Target: mean nearest-neighbour distance of SiGe2 (Pmn2_1) equal to 2.4014 Å, tolerance 0.0007 Å. Variable: strain along [001] under uniaxial stress. Method: Tersoff. Program: LAMMPS 22 Jul 2025. Runs are available only at the following settings: -4.5, -3, -1.5 and 0 %.

Starting at 0 %, the result is 2.4063 Å.

Because stretching a crystal usually moves its atoms apart, and the value obtained so far is too high, the search moves to -3 %. This run gives 2.3964 Å.

A straight line through the two most recent results crosses the target at approximately -1.5 %. Calculated at -1.5 %: 2.4011 Å.

This value lies within the tolerance around the target of 2.4014 Å, so the search stops here.